## Biaxial strain in the (001) plane needed for the target minimum direct gap of Si2N2O (Cmc2_1)

We look for the biaxial strain in the (001) plane at which Si2N2O (Cmc2_1) has a minimum direct gap of 6.946 eV, within 0.020 eV. All runs use HSE06 in the unnamed plane-wave code. Before these calculations, all structures had been relaxed with PBEsol. Runs are possible only at -2.4, -1.6, -0.8 and 0 %.

The first result, at 0 %, is 6.525 eV.

Result of the first run: too low, at the end of the range of settings. The search therefore continues on the one remaining side, with -0.8 %, which gives 6.651 eV.

A straight line through the last two results meets the target at about -2.67 %, so we run at the nearest available setting, -2.4 %, and get 6.933 eV.

This is close enough to the target, and the search ends after three runs.